This protocol describes a search through 9 crystals that contain hafnium for a maximum zone-centre phonon frequency without LO shift of 340.0 cm⁻¹, within 20.0 cm⁻¹. The candidates are calculated one by one with the unnamed code at the r2SCAN+rVV10 level. We begin from values obtained in earlier calculations. The volume per atom of each candidate is shown below.

```
candidate	structure	volume per atom (Å³)
HfS2	CdI2 type	22.366
CaHfAl2O6	P4/mmm	9.607
SrHfAl2O6	P4/mmm	9.886
ZrHf2TiS8	P2/m	21.755
HfGeSn2O8	Pm	12.868
HfSe2	CdI2 type	25.219
HfPdSi	Pnma	15.889
HfTiPb2O6	Pmm2	13.412
HfO2	CdI2 type	13.692
```

To guide the choice, we rely on a trend seen in earlier results for crystals that contain hafnium: where the volume per atom is larger, the maximum zone-centre phonon frequency without LO shift is mostly lower. Run 1: HfTiPb2O6, which gives 737.3 cm⁻¹. Too high. The next candidate should have a larger volume per atom, so we take ZrHf2TiS8, whose volume per atom is 21.755 Å³. Result: 344.4 cm⁻¹. This crystal is therefore the one we were looking for, and the search ends after two runs.